Which strain along [11-20] under uniaxial stress gives the wanted transverse strain for AlGaIn2N4 (P3m1)

Target: a transverse strain of 0.24 % for AlGaIn2N4 (P3m1), within 0.04 %. I vary the strain along [11-20] under uniaxial stress and calculate with PBEsol, using VASP. I have no settings other than -1.6, -0.8, +0.8 and +1.6 % to work with.

I begin with -1.6 % and get 0.43 %. Current result: too high. Because a crystal that is stretched in one direction usually shrinks across it, the next setting is -0.8 %. It gives 0.22 %. This result is within the tolerance, so no further runs are needed.